## Finding the biaxial strain in the (0001) plane that gives LuTlPI (R3m) a chosen volume per atom

The task is to find the biaxial strain in the (0001) plane at which the volume per atom of LuTlPI (R3m) reaches 28.7 Å³, within 0.1 Å³. Calculations with PBE+D3(BJ) in SIESTA answer it. Settings are fixed in advance. They are -3.6, -2.4, -1.2 and 0 %, and runs are possible at these only.

The search starts at 0 %. The result is 30.2 Å³. The value so far is too high. It is known that stretching a crystal usually gives it more volume. The next setting is therefore -1.2 %. It gives 29.7 Å³. A linear estimate from the last two runs points to about -3.6 %. The closest setting that can be used is -3.6 %. The result there is 28.7 Å³. This is within the tolerance. The search ends.